Mean nearest-neighbour distance screening across crystals of three elements

Sought: a crystal, out of 12 crystals of three elements, whose mean nearest-neighbour distance is within 0.020 Å of 2.464 Å. Method: SevenNet-0. Program: SevenNet 0.13.0. One candidate per run.

Each candidate is listed with its mean atomic mass, which is already known.

| candidate | structure | mean atomic mass (u) |
|---|---|---|
| RbTe2O6 | Fd-3m | 49 |
| Ti2CuRu | P4/mmm | 65 |
| SiCO4 | P6_3mc | 17 |
| In3BAs4 | P-43m | 82 |
| Cd2SeS | R-3m | 84 |
| Al4Sb3P | Amm2 | 63 |
| Al5CoCu3 | P2/m | 43 |
| TiV4Si3 | I4/mcm | 42 |
| Y2CuS4 | I4/mmm | 53 |
| Ti4C3O | R-3m | 30 |
| Sr3SeO2 | P-3m1 | 62 |
| Hf2PC | R3m | 100 |

Among crystals of three elements, a higher mean atomic mass mostly goes with a larger mean nearest-neighbour distance, according to earlier results. The choice of the next candidate follows this trend. Al4Sb3P is taken first. Result: 2.528 Å. This is too high, so a crystal with a lower mean atomic mass is next: Sr3SeO2, with a mean atomic mass of 62 u. It gives 2.734 Å. The result for Sr3SeO2 moved away from the target, against the rule of thumb. The mean atomic mass is therefore not all that counts. The search continues. Since the result exceeds the target, the search turns to Al5CoCu3, whose mean atomic mass is lower, at 43 u. Its result is 2.406 Å. A straight line through the previous two results gives a mean atomic mass of about 46 u for the target. Next is RbTe2O6 (49 u), the nearest remaining, with 2.135 Å. Contrary to the rule, RbTe2O6 lies further from the target than the previous candidate, so the mean atomic mass does not determine the result alone. Since the result falls short of the target, the search turns to Y2CuS4, whose mean atomic mass is higher, at 53 u. Its result is 2.451 Å. This crystal satisfies the tolerance for the target value 2.464 Å, which ends the search after five runs.